Task: find which of 11 crystals that contain magnesium has a formation energy of −2.26 eV/atom, within 0.08 eV/atom. The formation energy is calculated for one candidate at a time with MACE-MPA-0 in MACE. The table lists the mean nearest-neighbour distance for each candidate, taken from earlier calculations.

| candidate | mean nearest-neighbour distance (Å) |
|---|---|
| Mg2InCuSe4 (P1) | 2.5197 |
| Mg3B2S6 (Pnnm) | 2.0293 |
| Mg6ZnGeSe8 (C2/m) | 2.7446 |
| MgCuSeS (P3m1) | 2.3791 |
| Mg2SiO4 (I4/mmm) | 1.8237 |
| MgZnHg2Se4 (Pmm2) | 2.6067 |
| MgZn4Cd3O8 (Pm) | 2.0437 |
| MgZn2 (P6_3/mmc) | 2.7218 |
| MgO (Pm-3n) | 1.9909 |
| Ca2MgZn2O5 (R3m) | 2.0507 |
| Mg2HfTiO6 (Pmm2) | 1.9323 |

For crystals that contain magnesium, the formation energy is mostly higher where the mean nearest-neighbour distance is larger, according to earlier results. The next candidate is chosen on this basis.

First, Mg6ZnGeSe8 is calculated. Its formation energy is −1.00 eV/atom. Next, with a smaller mean nearest-neighbour distance: MgCuSeS (2.3791 Å), giving −0.70 eV/atom. For MgCuSeS, the result moved the wrong way despite its mean nearest-neighbour distance, so the rule of thumb is not exact. The search goes on. To lower the result, Mg2SiO4 is tried, with a smaller mean nearest-neighbour distance of 1.8237 Å. It gives −2.59 eV/atom. From a straight line through the last two runs, the target lies near a mean nearest-neighbour distance of 1.9207 Å. Mg2HfTiO6 (1.9323 Å) is nearest among the rest and gives −2.96 eV/atom. Mg2HfTiO6 runs against the heuristic: its result lies further from the target. Other factors than mean nearest-neighbour distance matter, so the search continues. To raise the result, Ca2MgZn2O5 is tried, with a larger mean nearest-neighbour distance of 2.0507 Å. It gives −2.26 eV/atom. With this crystal the target −2.26 eV/atom is met, and the search ends after five runs.